Biaxial strain in the (010) plane required for a target volume per atom in Na6LiAgS4 (C2/m)

The question considered is which biaxial strain in the (010) plane brings the volume per atom of Na6LiAgS4 (C2/m) to 23.05 Å³, with a tolerance of 0.05 Å³. It is answered by PET-OMat-S calculations in UPET. Results exist for the settings -2, -1, 0, +1 and +2 % only. Intermediate settings were not computed.

Starting at 0 %, the value obtained is 23.55 Å³. As stretching a crystal usually gives it more volume, and the value obtained so far was too high, the search continued with -2 %. The result was 23.02 Å³. This value lies within the tolerance of the target, and the search stops after two runs.